### Candidate crystals that contain arsenic for a prescribed maximum zone-centre phonon frequency without LO shift

The question is which of 11 crystals that contain arsenic has a maximum zone-centre phonon frequency without LO shift of 423.4 cm⁻¹, to within 20.0 cm⁻¹. Candidates are calculated one after the other with PET-MAD-S 1.6 in UPET.

Previous calculations have determined the mean nearest-neighbour distance of all candidates. The table gives these results.

| candidate | structure | mean nearest-neighbour distance (Å) |
|---|---|---|
| AlIn4As3N2 | C2 | 2.2225 |
| CaZn2AsP | P2/m | 2.5140 |
| Al5SbAs3P3 | Cm | 2.4177 |
| LiCu4As2P | P4/mmm | 2.3808 |
| In4B4As3P5 | Pmm2 | 2.2045 |
| NaAsF4 | Cmmm | 2.0732 |
| B3SbAsP | P3m1 | 2.0420 |
| MgIn2As2 | R-3m | 2.7239 |
| Cd2AsI | R-3m | 2.8877 |
| TaNbAs2 | P3m1 | 2.5601 |
| Al2Ga4As3N3 | P3m1 | 2.0916 |

In crystals that contain arsenic, the maximum zone-centre phonon frequency without LO shift and the mean nearest-neighbour distance have mostly varied in opposite directions in earlier results. The search relies on this tendency when choosing candidates. The calculation begins with MgIn2As2 and yields 225.6 cm⁻¹. Since the result is too low, a candidate with a smaller mean nearest-neighbour distance is chosen. Al5SbAs3P3 has a mean nearest-neighbour distance of 2.4177 Å and gives 459.8 cm⁻¹. A linear estimate based on the two most recent results suggests a mean nearest-neighbour distance of about 2.4653 Å. The nearest remaining crystal is CaZn2AsP, whose mean nearest-neighbour distance is 2.5140 Å. It gives 286.7 cm⁻¹. The search ends without a match. The results so far and the rule that guided the search put the mean nearest-neighbour distance of the wanted crystal between 2.4177 Å and 2.5140 Å. None of the untried candidates falls in that range. The closest result was that of Al5SbAs3P3, at 459.8 cm⁻¹.